# Finding the pressure that gives KCdF3 (cubic perovskite) the wanted minimum direct gap

The minimum direct gap of KCdF3 (cubic perovskite) depends on the pressure. Target: 5.5 eV, tolerance 0.1 eV. Each run is an LDA calculation in the unnamed plane-wave code. We can run at 0, 3, 6 and 12 GPa and at no other setting.

First run, at 0 GPa: 5.0 eV. Too low on the first run, which used an end setting. The remaining settings all lie on one side. Next: 3 GPa. Result: 5.2 eV.

A straight line through the last two runs reaches the target at about 7.5 GPa. The nearest available setting is 6 GPa. It gives 5.5 eV. This falls within the tolerance, and the search is done.